Adjusting the biaxial strain in the (001) plane to reach a set volume per atom in HgCl2 (Pnma)

The biaxial strain in the (001) plane at which the volume per atom of HgCl2 (Pnma) attains 27.679 Å³, within 0.007 Å³, was located by means of PET-OMat-S+D3(BJ) calculations in UPET 0.3.1. Runs are available at -1, -0.5, 0, +0.5 and +1 % and at no other settings.

At 0 %, the initial run gave a value of 27.785 Å³. The value obtained so far was too high. Since stretching a crystal usually gives it more volume, the next run used -0.5 %, which gave 27.695 Å³. The value moved towards the target without reaching it. A further calculation at -1 % returned 27.658 Å³. Although the target of 27.679 Å³ is bracketed by the results for -1 % and -0.5 %, two neighbouring settings, neither lies within the tolerance, so the search stops without a match. The closest result is 27.695 Å³, obtained with -0.5 %. Interpolating linearly, the target would be reached at roughly -0.72 %.

The following table gathers every run mentioned in this section, arranged in the order in which each was made.

\begin{tabular}{lr}
\hline
strain (\%) & volume per atom (Å³) \\
\hline
0 & 27.785 \\
-0.5 & 27.695 \\
-1 & 27.658 \\
\hline
\end{tabular}